# A search among crystals that contain niobium for a given transverse speed of sound

The transverse speed of sound of 15 crystals that contain niobium is not yet known. One with 1.701 km/s, within 0.090 km/s, is wanted. They are calculated one at a time with PBE in VASP.

The volume per atom of each candidate is known from earlier calculations. The table lists it.

```
candidate           volume per atom (Å³)
Ba2TiNbO6 (P4/mmm)                  13.6
TaNbAsP (P3m1)                      16.8
LaNbSi2O8 (I-4m2)                   12.1
CaNbAsO6 (P312)                     12.9
NbBiO4 (P2/c)                       13.6
NbAlO4 (I4_1/a)                      9.9
LiNbO3 (R-3)                        11.4
Nb3Si (Pm-3n)                       16.7
NbCuO3 (R-3c)                       11.3
TaNbN2 (Pc)                         10.9
NbMo3 (Cmmm)                        16.3
NbAg3S4 (P-43m)                     28.2
Ba2LaNbO6 (Fm-3m)                   16.7
LuNbSi2O8 (I-4m2)                   11.0
TaNb (P4/mmm)                       18.5
```

For crystals that contain niobium, earlier results link volume per atom and transverse speed of sound. A larger volume per atom usually comes with a lower transverse speed of sound. The next candidate is chosen on this basis. The search starts with NbMo3, whose transverse speed of sound is 3.246 km/s. Since this exceeds the target, the search moves to a larger volume per atom. NbAg3S4 has 28.2 Å³ and gives 1.738 km/s. This crystal is the one sought. No further candidates need checking.